NiRu2 (P4/nmm): setting the density by changing the biaxial strain in the (100) plane

At which biaxial strain in the (100) plane does the density of NiRu2 (P4/nmm) reach 11.65 g/cm³, within 0.03 g/cm³? Calculations with PET-MAD-S 1.6 in UPET 0.3.1 answer this. Only the values -2, -1, 0, +1 and +2 % can be sampled in the calculations.

We start at 0 %. The result is 11.51 g/cm³. The last value was too low. It is known that stretching a crystal usually lowers its density. This points to −2 % as the next setting. The run gave 11.79 g/cm³.

A straight line through the last two runs reaches the target at about −1.0 %. The nearest available setting is −1 %, which gives 11.65 g/cm³. This value is close enough to the target. The search is complete after three runs.